Which biaxial strain in the (001) plane gives the wanted density of states near the Fermi level for La2CoAuSb4 (P-4m2)

Target: a density of states near the Fermi level of 0.772 states/eV per atom for La2CoAuSb4 (P-4m2), within 0.006 states/eV per atom. The setting to vary is the biaxial strain in the (001) plane. All runs use LDA in VASP 6.6.1. Only -1.5, -0.75, 0, +0.75 and +1.5 % can be used. Other settings are not available for runs.

First run: at 0 %, the value is 0.716 states/eV per atom. Too low so far. To find the direction, the next run is at -0.75 %. The result is 0.684 states/eV per atom. The last two runs define a straight line. It meets the target near +1.31 %. The run is made at +1.5 %, the nearest setting, and gives 0.773 states/eV per atom. This lies within the tolerance. The search took three runs.

The following table gathers every run from the text. Each appears in the order it was made.

```
strain (%)  DOS within 0.2 eV of the Fermi level (states/eV per atom)
0                                                               0.716
-0.75                                                           0.684
1.5                                                             0.773
```